The question is which of 11 crystals that contain gallium has a bulk modulus of 211.91 GPa, within 6.00 GPa. We calculate the bulk modulus for one candidate at a time, with PBEsol in the unnamed plane-wave code.

For each candidate, the formation energy is known from previous calculations, as listed here.

```
candidate    structure  formation energy (eV/atom)
Sc2GaN3         P4/mmm                      -1.372
GdGa3O6             R3                      -2.271
Al3GaSbAs2P         Cm                      -0.330
TaGaO4        I4_1/amd                      -2.405
MgGa3Ni4          R-3m                      -0.395
AlGa5N6           P3m1                      -0.731
GaIn5SbAs5        P3m1                      -0.152
GaBiTeO6          P312                      -1.419
GaIn4Sb2P3        Imm2                      -0.128
AlGaIn2P4           Cm                      -0.335
Al2Ga4P3N3          Pm                      -0.451
```

Earlier results for crystals that contain gallium show that those with a higher formation energy mostly have a lower bulk modulus. This guides the choice of the next candidate.

1. For MgGa3Ni4, the first candidate, the bulk modulus is 150.26 GPa.
2. The value falls short of the target. A candidate with a lower formation energy is Sc2GaN3 (-1.372 eV/atom), and its result is 210.49 GPa.

This crystal is therefore the one we were looking for, and the search ends after two runs.